The aim here is to find, among 11 crystals that contain gold, one with a mean nearest-neighbour distance of 2.726 Å to within 0.020 Å. Each candidate is calculated in turn using PBE in VASP 6.6.1. We already know the mean atomic mass of each candidate, collected in the table below.

| candidate | structure | mean atomic mass (u) |
|---|---|---|
| ZrInAuPd | P4mm | 127.4 |
| Al3In3Co2CuAu | Pm | 80.4 |
| CsCuAuCl3 | Ama2 | 83.3 |
| GaAuAsP | R3m | 93.1 |
| InAu2BiSb2 | R3m | 160.2 |
| Cu3Au7 | C2 | 156.9 |
| RbKAu6S4 | Cm | 119.6 |
| Ga3Au3Sb2 | Pmm2 | 130.4 |
| CsKNa2Au4 | Pmmm | 125.7 |
| YVCoAu | Amm2 | 98.9 |
| Ta2AgAu | Pmmm | 166.7 |

For crystals that contain gold, a higher mean atomic mass has mostly gone along with a larger mean nearest-neighbour distance in earlier results. That trend guides which candidate to try.

Starting with InAu2BiSb2, the calculation gives 2.892 Å.

With the result above the target, we try Ga3Au3Sb2, whose mean atomic mass of 130.4 u is lower. Its result is 2.631 Å.

That is too low, so we turn to a crystal with a higher mean atomic mass: Cu3Au7, whose mean atomic mass is 156.9 u. It gives 2.723 Å.

That makes it the crystal the search was after, and it ends after three runs.